### Searching among films with (11-20) faces that contain carbon for a chosen work function

The question here is which of 12 films with (11-20) faces that contain carbon has a work function of 5.0 eV, within 0.1 eV. The work function is calculated with PBE in GPAW, one candidate at a time. The table below lists the mean nearest-neighbour distance of each candidate, taken from earlier calculations.

```
candidate        crystal structure                    film  mean nearest-neighbour distance (Å)
BaHfCCl(11-20)                 R3m                   5.4 Å                                 2.35
WMoC(11-20)                    R3m                   4.5 Å                                 2.02
MoSi3C4(11-20)                P3m1                   7.8 Å                                 1.86
Si2Ge3C3(11-20)               P3m1                   4.9 Å                                 1.90
SiGePbC(11-20)                 R3m                   5.8 Å                                 2.09
MoC(11-20)                 WC type                   7.3 Å                                 2.12
TaC(11-20)                       –  8 Å, Ta at the surface                                 2.16
TiNbC(11-20)                  P3m1                   4.6 Å                                 2.05
NbSiC2(11-20)                  R3m                   8.0 Å                                 1.91
GeSiC2(11-20)                  R3m                   4.8 Å                                 1.68
SiGeC(11-20)                  P3m1                   8.3 Å                                 1.94
Nb2C(11-20)              CdI2 type                   6.3 Å                                 2.11
```

The choice is guided by a trend seen in earlier results for films with (11-20) faces that contain carbon: a larger mean nearest-neighbour distance mostly comes with a smaller work function.

We begin with WMoC(11-20), which gives 4.0 eV.

Since the result is too low, we move to MoSi3C4(11-20), whose mean nearest-neighbour distance of 1.86 Å is smaller. Its result is 4.8 eV.

The result is too low. Following the rule of thumb, we pick GeSiC2(11-20), which has a smaller mean nearest-neighbour distance of 1.68 Å, and obtain 4.9 eV.

It matches the target of 5.0 eV, and the search stops with this crystal.